**Which share of Bi replaced by Sb gives CuBiS2 (Pnma) the density we want**

So for CuBiS2 (Pnma), we're looking for the share of Bi replaced by Sb where the density comes out at 5.931 g/cm³, within 0.070 g/cm³. The runs are PET-OMAD-S, done in UPET. Runs are possible at 0, 25, 50, 75 and 100 %. That's the full list.

Start with 25 %. It comes out at 6.267 g/cm³. The value is too high. To see which way it moves, we need a second run. At 50 % it's 5.915 g/cm³. 5.915 g/cm³ at 50 %. That's close enough to 5.931 g/cm³, and we stop after two runs. Interpolating between runs, exactly 5.931 g/cm³ would come at roughly 48.9 %.